Runs with r2SCAN in VASP are used to find a crystal with a change in volume per atom of 1.9 %, within 0.2 %. There are 12 indium-doped crystals to choose from, and they are calculated one at a time. For each candidate, the distance to the site's neighbours is already known from previous calculations. The table collects these values.

| candidate | crystal structure | defect | mean distance to neighbours (Å) |
|---|---|---|---|
| MgCdHgTe3 | P3m1 | In-doped, cell of 36 atoms | 2.91 |
| SnPb3S4 | P4/mmm | In-doped, cell of 32 atoms | 2.92 |
| Pb3O4 | Pbam | In-doped, cell of 28 atoms | 2.21 |
| W4Si7Ge | Amm2 | In-doped, cell of 36 atoms | 2.71 |
| Cr3Si | Pm-3n | In-doped, cell of 32 atoms | 2.62 |
| CaMgFeH6 | F-43m | In-doped, cell of 36 atoms | 1.90 |
| NbN | NiAs type | In-doped, cell of 36 atoms | 2.32 |
| CaSi2 | R-3m | In-doped, cell of 24 atoms | 2.54 |
| MgZn2CdS4 | P3m1 | In-doped, cell of 32 atoms | 2.58 |
| SiGe7 | P3m1 | In-doped, cell of 32 atoms | 2.56 |
| HfSnS4 | Imma | In-doped, cell of 24 atoms | 2.63 |
| Si3Sn3N8 | P-6 | In-doped, cell of 28 atoms | 2.08 |

Among indium-doped crystals, a larger distance to the site's neighbours mostly goes with a smaller change in volume per atom. The search uses this to pick candidates.

The search starts with In-doped CaMgFeH6. The result is 8.1 %. The result is too high. So the search turns to a larger distance to the site's neighbours. The choice is In-doped Cr3Si, at 2.62 Å. Its result is 2.5 %. A straight line through the last two results puts the target at a distance to the site's neighbours of about 2.70 Å. Among the remaining candidates, In-doped W4Si7Ge comes nearest, at 2.71 Å. It gives 1.9 %. The result for In-doped W4Si7Ge is 1.9 %. This meets the target.